Search over strain along [001] under uniaxial stress for Zn5Te2Se3 (Imm2). Goal: volume per atom 24.442 Å³ ± 0.010 Å³. Each run uses PBEsol in GPAW. The available settings are limited to -1, 0, +1 and +2 %.

First run, at 0 %: 24.378 Å³. The value is too low. Since stretching a crystal usually gives it more volume, the next setting is +1 %, which gives 24.444 Å³. This is within tolerance. The search ends. Interpolation between runs puts exactly 24.442 Å³ at about +0.97 %.